The maximum zone-centre phonon frequency without LO shift of 14 crystals of space group Cmmm is not yet known. One with 415 cm⁻¹, within 20 cm⁻¹, is wanted. They are calculated one at a time with PET-OMat-S in UPET. The volume per atom of each candidate is known from earlier calculations. The table lists it.

```
candidate   volume per atom (Å³)
Na3BiO4                     13.6
MgCuF4                      11.5
TaCo2Mo                     13.5
TaAg                        17.8
CsRbFe4As4                  21.8
Hf3PbSe8                    28.0
Hf3WO8                      12.7
CoMoSi4                     13.1
Al6CoRh5                    13.2
Mo8N5                       11.6
VMoSi4                      13.3
Al2GaPtRu2                  13.9
MgCoF4                      11.7
NbMoS4                      19.5
```

The candidates are crystals of space group Cmmm. In earlier results for such crystals, a larger volume per atom mostly went with a lower maximum zone-centre phonon frequency without LO shift. This rule guides the search.

Al6CoRh5 goes first and gives 393 cm⁻¹. The value is too low. So the next pick is Hf3WO8, whose volume per atom is smaller, at 12.7 Å³. It gives 773 cm⁻¹. Since this exceeds the target, the search moves to a larger volume per atom. CoMoSi4 has 13.1 Å³ and gives 404 cm⁻¹. This is the crystal sought. The search took three runs.